### How the pressure sets the lattice parameter c of Ge6TeSe5 (C2/m)

For Ge6TeSe5 (C2/m), we look for the pressure that brings the lattice parameter c to 11.15 Å, allowing a tolerance of 0.02 Å. Each run is an MS2 calculation in VASP 6.6.1. The settings open to us are limited to 0, 2, 4 and 8 GPa, so only these can be considered.

The first run, at 0 GPa, gives 11.30 Å. We know that pressure usually shortens the lattice parameters. With the current value too high, this points to 2 GPa as the next setting, and the run there gives 11.16 Å. The result is within the tolerance of the target value, so no further runs are needed. In total the search took two runs.